## Matching a required band gap within a set of crystals that contain tin

Calculations with PW91 in GPAW are used to find, among 11 crystals that contain tin, one whose band gap equals 0.4 eV within 0.1 eV. One candidate is calculated at a time. The geometries used here were obtained from an earlier relaxation with PBE. Listed below is the mean atomic mass of each candidate, which is known beforehand.

```
candidate         structure  mean atomic mass (u)
Si2SnSe6                 C2                    72
SnSiO4               C222_1                    35
HfSnPb2O6            P4/mmm                    81
SiSn                   R-3m                    73
GeSn3O8                Pmmm                    46
Sn4Se5S3                 Cm                    80
SnSiO4                P-6m2                    35
CuPdSn8                C222                   112
Cu5Sn3                P-6m2                    84
CsSnF3     cubic perovskite                    62
ScSi4Sn3              Pm-3m                    64
```

Earlier results for crystals that contain tin show that those with a higher mean atomic mass mostly have a smaller band gap. This guides the choice of the next candidate.

The search starts with Si2SnSe6, which gives 0.7 eV.

The value is above the target. Next comes a crystal with a higher mean atomic mass: Sn4Se5S3, at 80 u. Its result is 0.4 eV.

The search therefore ends with this crystal, having required two runs in total.